Which of the crystals of space group R3c has the wanted transverse speed of sound

Which of these 9 crystals of space group R3c has a transverse speed of sound of 4.68 km/s, within 0.05 km/s? The transverse speed of sound is calculated with SevenNet-0 in SevenNet, one candidate at a time. Earlier calculations already give the mean nearest-neighbour distance for every candidate, as listed here.

| candidate | mean nearest-neighbour distance (Å) |
|---|---|
| CrFeO3 | 1.981 |
| VIrO3 | 2.020 |
| ZnSiO3 | 1.833 |
| YGaO3 | 2.027 |
| AlInS3 | 2.445 |
| GaInO3 | 1.992 |
| HfZnO3 | 2.030 |
| ZrMnO3 | 2.087 |
| ScFeO3 | 2.003 |

For crystals of space group R3c, earlier results point to a simple pattern: the mean nearest-neighbour distance and the transverse speed of sound tend to move in opposite directions. A larger mean nearest-neighbour distance mostly means a lower transverse speed of sound, and the choice follows from that. The first candidate is GaInO3, and its transverse speed of sound comes out as 2.97 km/s. That is too low, so the next candidate has a smaller mean nearest-neighbour distance: ZnSiO3, with 1.833 Å. It gives 4.68 km/s. That is close enough to 4.68 km/s, which makes this the crystal the search was after.